This section searches for the pressure that gives MgGeN2 (R3m) a minimum direct gap of 0.661 eV, with a tolerance of 0.020 eV. All runs use PBEsol, as implemented in VASP 6.6.1. Calculations are available only at 0, 5, 10 and 15 GPa.

The search begins at 0 GPa, with a result of 0.201 eV. Settings on only one side remain after the first run, at an extreme setting, returned a value that is too low. Running 5 GPa next gives 0.362 eV. A straight line through the two latest runs meets the target at roughly 14.3 GPa. The next run is therefore at 15 GPa, the nearest available setting, giving 0.654 eV. The result lies within the tolerance, so the search stops here.